The task is to find the biaxial strain in the (001) plane at which Ag6AuPd (P4/mmm) has a mean nearest-neighbour distance of 2.81 Å, to within 0.01 Å. The calculations use EAM in LAMMPS. Only -2.4, -1.6, -0.8 and 0 % can be chosen as settings for a run.

The starting run at -2.4 % comes out at 2.79 Å. At this point the value is too low. Recall that stretching a crystal usually moves its atoms apart. Following this, we move to -0.8 %, which gives 2.84 Å. Fitting a straight line through the last two results gives about -1.76 %. The next run is at -1.6 %, as close as we can get, and it gives 2.82 Å. This matches the target of 2.81 Å within the tolerance, so the search stops after three runs.